Take 14 films with (001) faces. We're looking for an electron affinity of 2.978 eV, to within 0.200 eV. We compute one candidate at a time, with PBEsol in Quantum ESPRESSO. We didn't relax the structures in this step. They'd been relaxed with PBE before.

Earlier calculations gave the band gap for every candidate. The table lists them.

<table>
<tr><th>candidate</th><th>crystal structure</th><th>film</th><th>band gap (eV)</th></tr>
<tr><td>ZrGeSeO3(001)</td><td>–</td><td>11 Å, Se at the surface</td><td>0.25</td></tr>
<tr><td>ZrO2(001)</td><td>I4_1/amd</td><td>8.1 Å</td><td>3.21</td></tr>
<tr><td>KNaTe(001)</td><td>Pnma</td><td>4.7 Å</td><td>1.93</td></tr>
<tr><td>TiS2(001)</td><td>Fd-3m</td><td>9.8 Å</td><td>0.15</td></tr>
<tr><td>Ge(001)</td><td>diamond</td><td>14.4 Å, H-capped</td><td>0.47</td></tr>
<tr><td>KF(001)</td><td>rock salt</td><td>13.6 Å</td><td>5.28</td></tr>
<tr><td>Si2Ge3O10(001)</td><td>–</td><td>7 Å, Si at the surface</td><td>0.56</td></tr>
<tr><td>ScAlO3(001)</td><td>Pnma</td><td>9.9 Å</td><td>3.52</td></tr>
<tr><td>CdSe2(001)</td><td>Pa-3</td><td>13.5 Å</td><td>0.53</td></tr>
<tr><td>SiO2(001)</td><td>P4_12_12</td><td>8.9 Å</td><td>3.53</td></tr>
<tr><td>ZrGeSO3(001)</td><td>–</td><td>11 Å, S at the surface</td><td>1.05</td></tr>
<tr><td>Hf2Ge3O10(001)</td><td>–</td><td>7 Å, Hf at the surface</td><td>1.44</td></tr>
<tr><td>ScTaO4(001)</td><td>P2/c</td><td>10.3 Å</td><td>3.30</td></tr>
<tr><td>Sr2ZrHfO6(001)</td><td>P2_1/c</td><td>5.9 Å</td><td>3.20</td></tr>
</table>

Here is a useful trend. Among films with (001) faces, when the band gap is larger, the electron affinity is mostly smaller. Earlier results show this. We follow it.

The first run is KF(001), and it gives 0.753 eV. The value is too low, so we move to a smaller band gap. We take ZrO2(001) (3.21 eV) and get 2.794 eV. That is within the tolerance of the target. So we have found it, after two runs.